Using PBEsol+D3(BJ) in VASP, we determined the biaxial strain in the (001) plane required for the mean nearest-neighbour distance of In2Au (antifluorite) to equal 2.7951 Å within 0.0009 Å. Runs are available at -1, -0.5, 0, +0.5 and +1 % and at no other settings.

An initial calculation at 0 % returned 2.7929 Å. The current result was too low, and given that stretching a crystal usually moves its atoms apart, the appropriate next setting was +0.5 %. This run returned 2.7975 Å. No setting met the tolerance. The target of 2.7951 Å lies between the results for 0 % and +0.5 %, which are neighbouring settings, but neither result is close enough. The nearer of the two is 0 %, with 2.7929 Å, and linear interpolation between them places the target at about +0.24 %.